## A target bulk modulus among crystals of space group P4/mmm that contain aluminium

Which of 10 crystals of space group P4/mmm that contain aluminium has a bulk modulus of 162 GPa, within 5 GPa? The bulk modulus is calculated for one candidate at a time with SevenNet-l3i5 in SevenNet.

Before choosing, we collect what is already known. Earlier calculations provide the formation energy for each candidate:

```
candidate   formation energy (eV/atom)
SrAl2PbO6                        −2.21
GaAlP2                           −0.22
GaAlSb2                           0.02
GaAlN2                           −0.60
Al4Co2NiPt                       −0.74
GaAlAs2                          −0.15
Ce2TiAlO6                        −3.14
V2ZnAl                           −0.12
LaLuAl2O6                        −3.22
Ti2Al8NiCu                       −0.23
```

For crystals of space group P4/mmm that contain aluminium, earlier results give a useful rule: when the formation energy is higher, the bulk modulus is mostly lower. The choice below follows this rule. The first calculation is for GaAlAs2 and gives 80 GPa. The result is below the target. The next choice is a crystal with a lower formation energy: SrAl2PbO6, at −2.21 eV/atom. It gives 161 GPa. This crystal meets the target of 162 GPa within the tolerance. The search ends here, after two runs.